**How the pressure sets the minimum optical phonon frequency of LaCuNCl (R3m)**

Our aim is a minimum optical phonon frequency of 94.8 cm⁻¹ for LaCuNCl (R3m), within 0.5 cm⁻¹, by choosing the pressure. We find the right setting through PBE calculations done with VASP 6.6.1. Only the following settings can be computed: 0, 1.5, 3 and 6 GPa.

We start with 0 GPa and obtain 90.7 cm⁻¹. Since the first run sat at an extreme setting and gave too low a value, only one direction is left to search. The next run used 1.5 GPa. It gave 94.5 cm⁻¹. Since this falls within the tolerance, the search ends after two runs.